Among 15 point defects in crystals that contain titanium, one with a substitution energy of 4.1 eV to within 0.2 eV was sought. Candidates were calculated one at a time with MACE-MPA-0+D3(BJ) in MACE.

Earlier calculations provide the distance to the site's neighbours of each candidate, as given in the table below.

| candidate | crystal structure | defect | mean distance to neighbours (Å) |
|---|---|---|---|
| TiO2 | P3_121 | Cl-doped, cell of 27 atoms | 2.37 |
| TiZnO3 | C2/m | In-doped, cell of 30 atoms | 2.17 |
| HfTi3O8 | C222 | S-doped, cell of 36 atoms | 2.34 |
| Ti4Pt4SiGe3 | Amm2 | Sc-doped, cell of 24 atoms | 2.63 |
| HfTiO4 | P2_1/m | N-doped, cell of 48 atoms | 1.91 |
| ZrTi3O8 | Cm | N-doped, cell of 36 atoms | 1.93 |
| ZrHf2TiO8 | Pm | Cl-doped, cell of 24 atoms | 2.68 |
| ZrTiSe2S2 | P3m1 | As-doped, cell of 24 atoms | 2.53 |
| Sr3Ti2O7 | I4/mmm | Y-doped, cell of 24 atoms | 2.73 |
| Ba2ZrTiO6 | Fm-3m | Nb-doped, cell of 40 atoms | 2.01 |
| ZrTiI2N2 | Pmm2 | Se-doped, cell of 24 atoms | 2.67 |
| TiIN | Pmmn | Br-doped, cell of 24 atoms | 2.62 |
| MgTiAu2Ge2 | R3m | Si-doped, cell of 24 atoms | 2.86 |
| SrTiO3 | I4/mcm | Te-doped, cell of 40 atoms | 2.08 |
| TiSnSeS3 | P3m1 | Zr-doped, cell of 36 atoms | 2.62 |

Since, for point defects in crystals that contain titanium, a larger distance to the site's neighbours has mostly been found together with a lower substitution energy, this trend served as a guide for the choice. Calculation starts with Nb-doped Ba2ZrTiO6, which gives 1.1 eV. Since the value falls short, a candidate with a smaller distance to the site's neighbours comes next. That is N-doped HfTiO4 (1.91 Å), which gives 4.1 eV. Because this result lies within the tolerance, this crystal is the one sought, identified after two runs.